The question here is what strain along [001] under uniaxial stress brings the effective electron mass of B3AsO6 (C2) to 1.30 mₑ, to within 0.01 mₑ. Calculations with LDA in VASP 6.6.1 answer it. The settings we could run are 0, +1, +2 and +3 %. Nothing in between was computed.

Starting at 0 % gives 1.22 mₑ.

The value from the first run is too low, and that run used the end setting of the range. So the only settings worth trying are on the opposite side. With +2 % the result is 1.30 mₑ.

That meets the target of 1.30 mₑ within the tolerance. The search is finished.